## Adjusting share of In replaced by Al to reach a set lattice parameter a for In3Ni2 (P-3m1)

Aim: find the share of In replaced by Al at which In3Ni2 (P-3m1) has a lattice parameter a of 4.431 Å, within 0.020 Å. Calculations with PET-OMat-S in UPET. Settings that can be run are limited to 0, 22.2, 55.6, 77.8 and 100 %.

The first calculation, at 55.6 %, yields 4.199 Å.

With the value too low and only one run so far, the next run is at 0 %. It gives 4.444 Å. The target was 4.431 Å, and this result is within tolerance. Done.